Which of 12 crystals that contain phosphorus has a longitudinal speed of sound of 5.1 km/s, within 0.1 km/s? We calculated the longitudinal speed of sound with MACE-MPA-0 in MACE 0.3.16, one candidate at a time. Earlier calculations give the mean nearest-neighbour distance of every candidate. These values are listed below.

| candidate | structure | mean nearest-neighbour distance (Å) |
|---|---|---|
| Ga3InP4 | Cm | 2.41 |
| In3SbP2 | Imm2 | 2.62 |
| BP | wurtzite | 1.97 |
| InBAsP | Pmn2_1 | 2.15 |
| ErScP2O8 | I-4m2 | 1.67 |
| TaNb2P3 | P-3m1 | 2.46 |
| AlGa3Sb2P2 | Amm2 | 2.47 |
| Al4Ga3As3P4 | R3m | 2.40 |
| Ga5AsP4 | Imm2 | 2.39 |
| Ga3AsP2 | I-4m2 | 2.41 |
| Ga3SbP2 | Imm2 | 2.43 |
| Al4Sb3P | P-43m | 2.52 |

Among crystals that contain phosphorus, a larger mean nearest-neighbour distance mostly goes with a lower longitudinal speed of sound, according to earlier results. This trend guided the search.

The first candidate is In3SbP2. Its longitudinal speed of sound is 4.1 km/s. To raise the result, we chose Ga3SbP2, whose mean nearest-neighbour distance is smaller (2.43 Å). This gives 5.0 km/s. The result lies within the tolerance. This crystal is the one sought for a target of 5.1 km/s, found after two runs.